## Worked exercise: searching crystals of four elements for a given effective electron mass

The task is to find, among 10 crystals of four elements, one whose effective electron mass is 0.264 mₑ to within 0.020 mₑ. Each candidate is calculated in turn with r2SCAN in VASP. Before the search, we gather the band gap of each candidate from earlier calculations into a table.

| candidate | band gap (eV) |
|---|---|
| Cs3Sr2PbCl9 (P-3m1) | 4.986 |
| KScSiO4 (P6_3) | 4.803 |
| Na4Mg2SeS3 (P1) | 3.154 |
| CaHf2PbO6 (P4/mmm) | 3.534 |
| Rb2NaAlF6 (Fm-3m) | 8.198 |
| SiGeSn2O8 (Cmm2) | 2.278 |
| SrLi2Ta2O7 (I4/mmm) | 2.663 |
| Cs3Mg3Br5Cl4 (P-1) | 4.919 |
| Zn2Hg3Se2S3 (Cm) | 0.376 |
| Y2ScAlO6 (P-6m2) | 3.590 |

Earlier calculations on crystals of four elements show that the effective electron mass mostly increases with the band gap. This rule, which we apply only to crystals of four elements, guides the choice.

Our first choice is CaHf2PbO6, which gives 0.696 mₑ.

This is too high, so we turn to a crystal with a smaller band gap: Zn2Hg3Se2S3, with 0.376 eV. It gives 0.055 mₑ.

A straight line through the last two results puts the target at a band gap of about 1.406 eV. Of the remaining crystals, SiGeSn2O8 comes nearest (2.278 eV), and it gives 0.263 mₑ.

This is the crystal we were looking for, so the search ends after three runs.